This section concerns the pressure needed for the lattice parameter c of GaSbTe2Se (R3m) to reach 27.842 Å, within a tolerance of 0.060 Å. I ran rev-vdW-DF2 calculations in Quantum ESPRESSO 7.5 at successive settings. Calculations can be carried out only at the following settings: 0, 1, 2 and 4 GPa.

I started the search at 0 GPa, which gave 29.063 Å. Given that pressure usually shortens the lattice parameters, and that the value so far was too high, the appropriate next setting was 2 GPa. At this setting I found 28.247 Å.

This step went the right way but fell short, so the next run used 4 GPa. It gave 27.827 Å. With this value inside the tolerance, I stopped the search after three runs in total.